### Which shear strain between [0001] and [1-100] gives GeSn2Te2Se (P-3m1) the mean nearest-neighbour distance I wanted

To find the shear strain between [0001] and [1-100] that brings the mean nearest-neighbour distance of GeSn2Te2Se (P-3m1) to 3.024 Å (within 0.003 Å), I ran a series of optB88-vdW calculations in CP2K 2026.2. The only settings I can do runs at are 0, +1.2, +2.4 and +3.6 %.

My first run was at 0 %, which gives 3.079 Å. With the first run placed at one end of the range of settings and its result too high, all remaining candidates lie on a single side. Among them, +2.4 % comes next, and it gives 3.043 Å.

Fitting a straight line to the last two points puts the target near +3.7 %, so I ran the closest available setting, +3.6 %, and got 3.025 Å. Since this is within the tolerance, I ended the search here.